Matching the mean nearest-neighbour distance of ZnHgTeS (R3m) to a target through the pressure

We searched for the pressure that brings the mean nearest-neighbour distance of ZnHgTeS (R3m) to 2.42 Å within 0.01 Å, using PET-MAD-S 1.6 in UPET 0.3.1. No setting other than 0, 2, 4, 6 and 8 GPa can be run.

First result: 2.47 Å, at 0 GPa. 4 GPa is run next, because the value is too high and pressure usually brings the atoms closer together. It gives 2.42 Å. That meets the target: 4 GPa gives 2.42 Å, after two runs.